Here the share of Ga replaced by Al is varied until the calculated lattice parameter c of GaBN2 (R3m) lies within 0.0200 Å of 14.2923 Å. All runs use PET-OMat-S in UPET. Calculations are limited to a fixed set of settings, namely 0, 33.3, 66.7 and 100 %.

At 66.7 %, the starting point, the result is 14.1781 Å. The value lies below the target. Since one run alone does not reveal the direction, a second run is made at 0 %, which gives 14.3762 Å. A linear estimate based on the last two runs gives about 28 %, and the run at the nearest available setting, 33.3 %, results in 14.2807 Å. This meets the target within the allowed tolerance, and the search ends with three runs in total.